The goal was to find, among 13 crystals that contain calcium, a crystal with a bulk modulus of 152.67 GPa, give or take 6.00 GPa. Candidates were calculated one by one with MACE-MPA-0 in MACE.

The mean nearest-neighbour distance of the candidates had been calculated before, and the values appear in the table below.

```json
[
  {"candidate": "CaMgSn2O6", "structure": "R3", "mean nearest-neighbour distance (Å)": 2.0971},
  {"candidate": "SrCaSb4O12", "structure": "P-31m", "mean nearest-neighbour distance (Å)": 2.0728},
  {"candidate": "Ca4SnAs", "structure": "I4mm", "mean nearest-neighbour distance (Å)": 3.1283},
  {"candidate": "CaZrTa2O8", "structure": "C2", "mean nearest-neighbour distance (Å)": 1.9720},
  {"candidate": "Ba2SrCaTi4O12", "structure": "I4/mmm", "mean nearest-neighbour distance (Å)": 2.1407},
  {"candidate": "CaTaB4C4", "structure": "P4/m", "mean nearest-neighbour distance (Å)": 1.7217},
  {"candidate": "BaCaAl4Si2Pb2", "structure": "P3m1", "mean nearest-neighbour distance (Å)": 2.7085},
  {"candidate": "Ca3ZnO", "structure": "Pm-3m", "mean nearest-neighbour distance (Å)": 2.6256},
  {"candidate": "Ca4SeCI2", "structure": "C2/m", "mean nearest-neighbour distance (Å)": 2.7749},
  {"candidate": "CaNi2Se4", "structure": "spinel", "mean nearest-neighbour distance (Å)": 2.5275},
  {"candidate": "CaZnO2", "structure": "Cmmm", "mean nearest-neighbour distance (Å)": 2.0701},
  {"candidate": "Ca3ZnO4", "structure": "R-3m", "mean nearest-neighbour distance (Å)": 2.3377},
  {"candidate": "SrCaSn2O6", "structure": "Pmm2", "mean nearest-neighbour distance (Å)": 2.1550}
]
```

Among crystals that contain calcium, a larger mean nearest-neighbour distance had mostly gone together with a lower bulk modulus in earlier results. The search made use of this.

The calculation for CaMgSn2O6, the first candidate, gave 129.00 GPa. With the result too low, the next pick was CaZrTa2O8, whose mean nearest-neighbour distance was smaller at 1.9720 Å. It gave 153.57 GPa. The match was close enough to 152.67 GPa, and the search among the crystals ended with this one.